## Finding the share of Sc replaced by In at which CuScO2 (R-3m) has the wanted lattice parameter a

We want to find the share of Sc replaced by In at which the lattice parameter a of CuScO2 (R-3m) comes to 5.636 Å, to within 0.010 Å, using LDA calculations in CP2K. The calculations can be done at 0, 33.3, 66.7 and 100 % and at no other settings.

At 0 %, the starting point, the result is 5.487 Å. The first run already used the setting at the end of the range, and its value came out too low. Only settings on one side remain, so the next run used 33.3 %, which gave 5.559 Å.

A linear estimate from the two most recent runs gives about 69 %. The nearest available setting is 66.7 %, which yields 5.639 Å. That result falls inside the tolerance, and the search ends after three runs.